For NiCu2 (I4/mmm), the biaxial strain in the (001) plane is varied until the density comes to 8.97 g/cm³, within 0.01 g/cm³. The calculations use PBE in the unnamed code. No settings other than -0.8, 0, +0.8 and +1.6 % can be run.

A first calculation at 0 % yields 8.92 g/cm³. Value too low. The correction follows from the fact that stretching a crystal usually lowers its density, so -0.8 % is run next and gives 8.97 g/cm³. This matches the target within tolerance. Two runs in total.